Finding the biaxial strain in the (100) plane at which Al8NiCuMo2 (P4/mmm) reaches a wanted mean nearest-neighbour distance

We look for the biaxial strain in the (100) plane at which Al8NiCuMo2 (P4/mmm) has a mean nearest-neighbour distance of 2.5330 Å (to within 0.0010 Å), using r2SCAN in the unnamed plane-wave code. Runs can be performed at -3.6, -2.4, -1.2 and 0 %, but not at any intermediate setting.

Our first run is at 0 % and gives 2.5471 Å.
Because stretching a crystal usually moves its atoms apart, a value that is too high points toward −2.4 %. That run gives 2.5328 Å.
This matches the target of 2.5330 Å within the tolerance, so the search ends.